Problem: find the strain along [0001] under uniaxial stress for which the uniaxial stress of CoPdO2 (R-3m) is 6.23 GPa, within 0.90 GPa. Method: calculations with PBEsol, carried out in VASP 6.6.1. We are restricted to runs at -2, -1, +1 and +2 %.

A first run is made at −2 %, and it gives −9.77 GPa. It is known that more stretching needs more tensile stress. Since the value so far is too low, this points the search toward −1 %, and that setting gives −4.82 GPa. A linear estimate based on the last two runs gives about +1.2 %. Running at the nearest setting, +1 %, yields 4.66 GPa. The direction was right, the step too short. A run at +2 %, further in the same direction, gives 9.12 GPa. The closest result is the one for +1 %, at 4.66 GPa, but it is still outside the tolerance. The target of 6.23 GPa lies between the results for the neighbouring settings +1 % and +2 %, and a straight line between those two results reaches it at about +1.4 %.